The question here is which of 8 crystals that contain boron has a mean nearest-neighbour distance of 2.470 Å, to within 0.020 Å. We calculate the mean nearest-neighbour distance for one candidate at a time with PBE+D3(BJ) in CP2K 2026.2.

Below, each candidate is listed with its known mean atomic mass.

| candidate | mean atomic mass (u) |
|---|---|
| AlB7P8 (Imm2) | 21.9 |
| AlB7As8 (Imm2) | 43.9 |
| B4PN3 (Pmm2) | 14.5 |
| In2BSb3 (Imm2) | 101.0 |
| AlB3As4 (Imm2) | 44.9 |
| InBSbN (P3m1) | 65.3 |
| AlB7N8 (Imm2) | 13.4 |
| AlB3N4 (P-6m2) | 14.4 |

The choice is guided by earlier results for crystals that contain boron, in which candidates with a higher mean atomic mass mostly have a larger mean nearest-neighbour distance.

1. The first candidate is AlB3As4, and its mean nearest-neighbour distance comes out as 2.013 Å.
2. This is below the target, so we move to a crystal with a higher mean atomic mass, namely In2BSb3 (101.0 u), which gives 2.480 Å.

This crystal is the one sought, which ends the search after two runs.